We look for the strain along [001] under uniaxial stress at which the minimum direct gap of Y2GeS4 (I-4m2) reaches 1.401 eV within 0.009 eV, and answer this with PBE calculations in GPAW. Calculations are possible at 0, +0.75, +1.5 and +2.25 % and at no intermediate or further settings.

We start at +0.75 % and obtain 1.340 eV.

To find the direction from a value that is too low, we add a run at 0 %, which yields 1.399 eV. The value falls within the tolerance, and the search concludes here.